## Strain along [001] under uniaxial stress as a means of fixing the volume per atom of V3Co (Pm-3n)

This experiment determines, with PBEsol in the unnamed code, the strain along [001] under uniaxial stress at which V3Co (Pm-3n) has a volume per atom within 0.01 Å³ of 11.92 Å³. Calculations can be carried out at the following settings only: -3, -2, -1 and 0 %.

The first run is made at 0 % and gives 12.09 Å³. The current result is too high. It is known that stretching a crystal usually gives it more volume, so the search moves to -2 %, where the value is 11.96 Å³.

A straight line through the last two runs reaches the target at about -2.6 %. The nearest available setting is -3 %, which gives 11.89 Å³. The search ends without a match. Settings -3 % and -2 % are adjacent, and their results bracket the target of 11.92 Å³, yet both fall outside the tolerance. The closest is -3 %, giving 11.89 Å³. Linear interpolation between them places the target at about -2.6 %.